Screening films that contain silicon for a specified work function

One candidate at a time, the work function of 12 films that contain silicon is calculated with PBE in VASP 6.6.1 until one comes to 4.96 eV, within 0.05 eV. The table lists the mean nearest-neighbour distance of every candidate, taken from earlier calculations.

```
candidate         crystal structure                     film  mean nearest-neighbour distance (Å)
TiSiGe(001)                    C2/c                   10.9 Å                                 2.57
LaPd2Si2(100)                I4/mmm                    4.3 Å                                 2.53
Al2Si(10-10)              CdI2 type                    7.4 Å                                 2.68
WSi2(001)                         –  12 Å, Si at the surface                                 2.57
Sc2Pt3Si2(010)                 Pbam                    4.4 Å                                 2.53
NiPtSiGe(100)                Pmn2_1                    3.6 Å                                 2.39
Ni3Pd2PtSi3(010)               Amm2                   21.3 Å                                 2.36
CoNiSi4(100)                   Pmmn                    7.6 Å                                 2.32
NiPtSi2(010)                 Pmc2_1                    5.9 Å                                 2.32
TiRuSi(001)                    Pnma                   10.9 Å                                 2.45
TiNiSi4(11-20)                 R-3m                    5.5 Å                                 2.35
Pt2Si(100)                   I4/mmm                    4.0 Å                                 2.43
```

Among films that contain silicon, a larger mean nearest-neighbour distance mostly goes with a smaller work function, according to earlier results. The search uses this.

The first candidate is TiSiGe(001), with a calculated work function of 3.92 eV. Since the value is below the target, a candidate with a smaller mean nearest-neighbour distance follows: TiNiSi4(11-20), at 2.35 Å. Result: 4.66 eV. To bring the value up, CoNiSi4(100) is taken next, with a smaller mean nearest-neighbour distance of 2.32 Å. It gives 4.96 eV. The target value 4.96 eV is met by this crystal, and the search stops.